Suppose we need CuSiSb2 (P4/mmm) with a mean nearest-neighbour distance of 2.8819 Å, within 0.0040 Å. Which pressure achieves this? Calculations with PET-OMAD-S in UPET will tell. Calculations are available only at the following settings: 0, 2, 4 and 6 GPa.

A first calculation at 4 GPa returns 2.8714 Å. Physics tells us that pressure usually brings the atoms closer together. With the current value too low, the search moves to 2 GPa, which gives 2.8906 Å. Between the neighbouring settings 2 GPa and 4 GPa lies the target, 2.8819 Å, but neither result is within the tolerance. The search therefore ends without a match. The closest is 2 GPa, giving 2.8906 Å. Interpolating in a straight line gives about 2.9 GPa.